**Finding the share of Si replaced by Sn that gives Si (diamond) a wanted volume per atom**

The task: find the share of Si replaced by Sn at which Si (diamond) has a volume per atom of 27.8 Å³, to within 0.8 Å³. Each run is a PET-OMat-S calculation in UPET. Keep in mind that runs can be done at 0, 37.5, 50, 75 and 100 % and nowhere in between.

We start at 0 % and get 20.4 Å³. The first result, taken at an end of the range, was too low. That leaves settings on one side only, so we go on with 37.5 %, which yields 25.8 Å³.

Draw a straight line through the last two results: it hits the target near 51 %. The nearest setting we can use is 50 %, and it gives 28.0 Å³. That is close enough to 27.8 Å³, so we stop.